Looking for the strain along [0001] under uniaxial stress that puts the volume per atom of Nb2Mo2CN3 (P3m1) at 10.44 Å³ to within 0.01 Å³, using PBEsol calculations in VASP. The available settings are limited to -2.4, -1.2, 0, +1.2 and +2.4 %, and the answer must be sought among these.

Starting point 0 %, result 10.40 Å³. The value so far is too low. Since stretching a crystal usually gives it more volume, the next run uses +2.4 %, which gives 10.53 Å³. The linear estimate says about +0.7 %. We ran the nearest available setting, +1.2 %, and got 10.46 Å³. This search ends without a match. The target, 10.44 Å³, lies between the results of the neighbouring settings 0 % and +1.2 %, and neither is close enough. +1.2 % comes nearest, giving 10.46 Å³. A linear estimate puts 10.44 Å³ at roughly +0.8 %.

Here are all the runs from above, in the order they were made:

```
strain (%)  volume per atom (Å³)
0                          10.40
2.4                        10.53
1.2                        10.46
```